To find which of 11 crystals of space group R3 reaches a mean nearest-neighbour distance of 1.915 Å (within 0.030 Å), I calculated candidates one after the other using PET-MAD-S 1.6 in UPET. Here are the known values of the mean atomic mass for all the candidates.

\begin{tabular}{lr}
\hline
candidate & mean atomic mass (u) \\
\hline
HfCd2GeO6 & 57.19 \\
Au4SnSb & 171.39 \\
Mg5ZnSe6 & 55.06 \\
Ga7As6P & 69.18 \\
Zn2GeSnO6 & 41.81 \\
Ta3MoO6 & 73.48 \\
Fe3RuC4 & 39.58 \\
Ag6AsPS6 & 67.53 \\
Li2WGeTe6 & 103.59 \\
TiCd2SnO6 & 48.74 \\
Ta3W4 & 182.60 \\
\hline
\end{tabular}

Earlier results for crystals of space group R3 show that those with a higher mean atomic mass mostly have a larger mean nearest-neighbour distance as well, so I used that to guide the choice.

Starting with Ga7As6P, I got a mean nearest-neighbour distance of 2.424 Å. That is too high, so the next candidate needed a lower mean atomic mass: Fe3RuC4, with 39.58 u. It gave 1.901 Å. The target is met by Fe3RuC4, with 1.901 Å, and the search needed two runs.